At which share of Ru replaced by Ir does the volume per atom of Ru (hcp) reach 14.08 Å³, within 0.03 Å³? This is answered with SevenNet-0 calculations in SevenNet 0.13.0. The accessible settings are limited to 0, 25, 50, 75 and 100 %, and no intermediate values can be run.

At 100 %, the first run gives 14.58 Å³. With the first run at the end of the available range and its result too high, all remaining candidates lie on one side. 50 % is tried next and gives 14.22 Å³. The last two runs, joined by a straight line, put the target near 31 %. 25 % is the closest available setting and gives 14.08 Å³. That result lies within the tolerance, so the search stops here after three runs.